Among 9 crystals that contain silicon, which one has a band gap of 1.76 eV to within 0.10 eV? We calculate the band gap with vdW-DF-C09 in SIESTA 5.4.2, taking one candidate at a time. Before these calculations, the structures were relaxed with a different method, r2SCAN.

The table below gives the mean atomic mass of each candidate, which is known beforehand.

```
candidate	structure	mean atomic mass (u)
HfTi2SiO8	C2/m	36
IrSi2	fluorite	83
K3SiF7	P4/mbm	25
LiInSi2O6	C2/c	27
Ni3IrSi8	Pm-3m	49
Co3Ru2Si10	R-3m	44
Si7Ge	Amm2	34
MgZn3Si2Ge2O12	P1	31
NiSi2	fluorite	38
```

For crystals that contain silicon, earlier results indicate that the band gap is mostly smaller where the mean atomic mass is higher. The choice of candidates follows this trend.

1. We begin with IrSi2, whose band gap comes out at 0.00 eV.
2. We are below the target, so a crystal with a lower mean atomic mass comes next. For Ni3IrSi8, with 49 u, the value is 0.00 eV.
3. To raise the value, the next candidate is HfTi2SiO8, with a lower mean atomic mass, namely 36 u. Its result is 1.74 eV.

Since the result falls within the tolerance, the search ends with this crystal.